Finding the pressure that gives NbNiSi4 (F222) a chosen lattice parameter a

At which pressure does the lattice parameter a of NbNiSi4 (F222) reach 4.5517 Å, within 0.0020 Å? Calculations with optB88-vdW in CP2K answer this. Calculations are available only at 0, 2, 4, 6 and 8 GPa.

At 0 GPa, the first result is 4.5737 Å. The result so far was too high. Since pressure usually shortens the lattice parameters, the next run used 4 GPa. It gave 4.5602 Å. A linear estimate from the last two runs puts the target near 6.5 GPa. The closest setting is 6 GPa, which gives 4.5506 Å. This is within the tolerance, and the search ended.